**The mean nearest-neighbour distance of ZrHf3O8 (Amm2) versus the biaxial strain in the (001) plane, and where it meets the target**

Which biaxial strain in the (001) plane brings the mean nearest-neighbour distance of ZrHf3O8 (Amm2) to 2.073 Å, give or take 0.002 Å? The calculations below, done with PET-MAD-S 1.6 in UPET 0.3.1, settle it. As for the grid, it covers 0, +1, +2 and +3 % and nothing in between, since no other settings could be run.

First try: +1 %, which gives 2.069 Å. Given that stretching a crystal usually moves its atoms apart and that the result is too low, +3 % is next. That run returned 2.088 Å.

Between +1 % and +3 % the target is crossed, so +2 % comes next. That gives 2.079 Å. Since +1 % and +2 % are adjacent settings and their results straddle 2.073 Å without either landing within tolerance, there is nothing more to try. The nearest is +1 %, giving 2.069 Å. Drawing a straight line between the two gives about +1.4 %.